This memo describes a search among 10 crystals of space group Fmm2 for a crystal whose band gap is 0.14 eV, within 0.02 eV. Each candidate is calculated in turn with PBE in GPAW 26.7.0. Previous calculations provide the volume per atom for all candidates, summarised here.

```
candidate,volume per atom (Å³)
Si2Ge3Sn2C,21.8
K2Au2I3Cl3,38.0
Na2SnI3Br3,46.2
Si2Ge3Pb2C,23.5
Fe2NiRuB2,9.7
K2Au2I3F3,36.4
W3SiGe5,15.1
K2Au2I3Br3,40.2
Cs2AgAuI3Cl3,39.3
AlGaIn2As4,26.4
```

The selection is guided by a trend seen in earlier results for crystals of space group Fmm2: a larger volume per atom mostly comes with a larger band gap. We start with Na2SnI3Br3, which gives 0.59 eV. The result is above the target. We therefore move to a crystal with a smaller volume per atom, namely AlGaIn2As4 (26.4 Å³), which gives 0.15 eV. That value is close enough to 0.14 eV, so this crystal is the one sought, found after two runs.